For TaAlO4 (C2/c), the biaxial strain in the (001) plane is varied until the calculated mean nearest-neighbour distance equals 1.841 Å within 0.003 Å. All runs use SevenNet-0 in SevenNet. Calculations are available only at the settings 0, +0.75, +1.5 and +2.25 %.

The search begins at +0.75 %, where the result is 1.886 Å.

The value is above the target, and one result alone does not indicate the direction to go. A second run at +1.5 % gives 1.877 Å.

The value moved toward the target without reaching it. Continuing in the same direction, a run at +2.25 % gives 1.839 Å.

That result is within the tolerance, and the search is complete after three runs.